Which of 15 crystals that contain gallium has a band gap of 1.21 eV, within 0.09 eV? To find out, we calculate the band gap for one candidate after another with LAK in VASP. The geometries were taken from an earlier relaxation with PBE. The mean atomic mass is already known for every candidate and is listed below.

| candidate | mean atomic mass (u) |
|---|---|
| Sc2Al3GaN6 (Cm) | 27.05 |
| GaInSbN (Pmm2) | 80.08 |
| GaIn2SbN2 (P3m1) | 74.86 |
| Ga3In4BN8 (Pm) | 49.46 |
| ZnGa2Ir2 (I4/mmm) | 117.85 |
| GaRu3 (P6_3/mmc) | 93.23 |
| ScGaN2 (P4/mmm) | 35.67 |
| AlGa2InSb4 (Cm) | 96.04 |
| AlGa2In3N6 (P1) | 49.58 |
| GaSn2N (P6_3/mmc) | 80.29 |
| AlGa5N6 (P31m) | 38.30 |
| Y3GaN4 (P3m1) | 49.06 |
| Ga2InBN4 (P3m1) | 40.14 |
| Al2GaSbAs2 (Cm) | 65.88 |
| GaInN2 (Cm) | 53.14 |

Since earlier results for crystals that contain gallium show that those with a higher mean atomic mass mostly have a smaller band gap, we let the mean atomic mass guide which candidate comes next.

For ZnGa2Ir2, the first candidate, the calculation yields 0.00 eV.

Below target. A candidate with a lower mean atomic mass is taken: GaSn2N, mean atomic mass = 80.29 u, giving 0.00 eV.

Below target. The next choice is Ga3In4BN8, with a lower mean atomic mass of 49.46 u. Its result is 0.88 eV.

A linear estimate based on the last two results points to a mean atomic mass of about 37.90 u. Among the candidates still open, AlGa5N6 (38.30 u) is nearest, giving 2.92 eV.

The linear estimate from the last two results is a mean atomic mass of about 47.65 u, so we take Y3GaN4, whose mean atomic mass of 49.06 u is nearest among those left. It gives 1.26 eV.

That matches the target of 1.21 eV closely enough, and this crystal is the one the search was after.